Goal: find, among 12 crystals of space group Pmmn that contain silver, a crystal whose density is within 0.20 g/cm³ of 7.02 g/cm³. The density of each candidate is calculated separately with r2SCAN in VASP.

Known values of mean atomic mass for all candidates:

```
candidate,mean atomic mass (u)
Ag3Sn,110.58
AlAg3,87.65
Li2Al3Ag3,52.30
CsAg2IBrCl,98.48
Ag2PdSn,110.22
Cu3Ag,74.63
AgAu3,174.69
CuAg2Sn,99.50
Ag3Sb,111.34
AlAg,67.43
Cs3AgGe4,99.64
Ti3Cu2Ag,63.09
```

Among crystals of space group Pmmn that contain silver, a higher mean atomic mass has mostly gone with a higher density in earlier results, and the search uses this as a guide.

The first candidate is CuAg2Sn, with a density of 9.54 g/cm³. Above target, so the search moves to AlAg, with a lower mean atomic mass (67.43 u), and obtains 6.87 g/cm³. This value matches the target of 7.02 g/cm³ within the tolerance, so the search ends with this crystal.